## Selecting from crystals that contain silicon by mean nearest-neighbour distance

Among 10 crystals that contain silicon, we seek one with a mean nearest-neighbour distance of 2.550 Å (within 0.030 Å). Candidates are calculated singly, with MACE-MPA-0 in MACE, until one meets this. As a guide, the table below shows the mean atomic mass of each candidate, known beforehand.

```
candidate         mean atomic mass (u)
YPt2Si2 (P4/nmm)                   107
SiGe (C2/m)                         50
Pd4SiGe (P-6m2)                     88
Si7C (R3m)                          26
Ni2MoSi3 (R3m)                      50
TiNiSi (P4/nmm)                     45
Ni2SiAs (Pmn2_1)                    55
CoNiSi2P2 (R3m)                     39
SiGePb2O8 (Cmm2)                    54
HfSiO4 (Fmmm)                       45
```

Since earlier results for crystals that contain silicon show the mean nearest-neighbour distance mostly to be larger when the mean atomic mass is higher, the candidates are chosen with this in mind.

1. First, CoNiSi2P2 is calculated, giving 2.320 Å.
2. Since the value falls short of the target, the next candidate should have a higher mean atomic mass. This is Ni2SiAs, at 55 u, which yields 2.327 Å.
3. That is too low, so the next candidate is a crystal with a higher mean atomic mass: Pd4SiGe, whose mean atomic mass is 88 u. It gives 2.569 Å.

That matches the target, 2.550 Å, and the search ends here.